At which biaxial strain in the (001) plane does the density of In2SbP (Cm) come to 6.946 g/cm³, within 0.005 g/cm³? This was determined from LDA calculations in VASP 6.6.1. Only the settings -1.5, -1, -0.5 and 0 % are accessible in the present set of runs.

A first calculation at 0 % results in 6.880 g/cm³.
At this stage the result was too low. It is known that stretching a crystal usually lowers its density, so -1 % was chosen next, giving 6.943 g/cm³.
This lies within the tolerance, and the search for 6.946 g/cm³ ended after two runs.